Locating the pressure at which Fe3Ni (Fm-3m) attains a given mean nearest-neighbour distance

The aim here is to find the pressure for which Fe3Ni (Fm-3m) has a mean nearest-neighbour distance of 2.4262 Å, within 0.0040 Å, using CHGNet 0.3.0 calculations in the chgnet package. Runs are limited to 0, 3, 6, 9 and 12 GPa, and no intermediate settings are available.

We begin at 3 GPa, which gives 2.4478 Å. So far the value is too high. It is known that pressure usually brings the atoms closer together. The search therefore moves to 9 GPa, which gives 2.4016 Å.

The last two results define a straight line that meets the target at about 5.8 GPa. At 6 GPa, the nearest setting available, the value is 2.4238 Å. The result is within the tolerance of the target value, so no further runs are needed.